You wanted to know what biaxial strain in the (0001) plane brings the density of Zr3NbC4 (R-3m) to 6.953 g/cm³, give or take 0.007 g/cm³. I ran PET-OMAD-S calculations in UPET 0.3.1 to find out. I should mention that I'm limited to -0.5, 0, +0.5 and +1 %, and runs at any other setting aren't possible.

At 0 %, the starting point, the result was 7.038 g/cm³.

Because stretching a crystal usually lowers its density, a value that is too high tells you which side of the range to search. I therefore went to +1 % and got 6.951 g/cm³. That falls within the tolerance, so no further runs were needed.